For VReS4 (single layer) we set out to find the share of S replaced by Se at which its lattice parameter a reaches 3.063 Å, within 0.008 Å, by calculation with LDA in SIESTA. The calculations could only be carried out at 0, 25, 50, 75 and 100 %, so the answer has to be read from these settings.

The first run, at 25 %, gave 3.110 Å. That was higher than wanted, but one run could not show which way to go, so we probed at 0 % as well and found 3.067 Å. The run at 0 % gave 3.067 Å, which satisfies the target of 3.063 Å. In total the search took two runs.